Setting the band gap of In2O3 (R-3c) through the biaxial strain in the (0001) plane

Which biaxial strain in the (0001) plane brings the band gap of In2O3 (R-3c) to 2.457 eV within 0.020 eV? HSE06@PBE runs in GPAW 26.7.0 decide it. Relaxation of the structures was done earlier, with PBE. Runs are possible only at -2, -1, 0, +1 and +2 %.

The first setting, -2 %, gives 2.505 eV.

With the first run at an end of the range and its value too high, only one direction is left. Running -1 % gives 2.459 eV. That meets the target of 2.457 eV within tolerance after two runs. Search complete.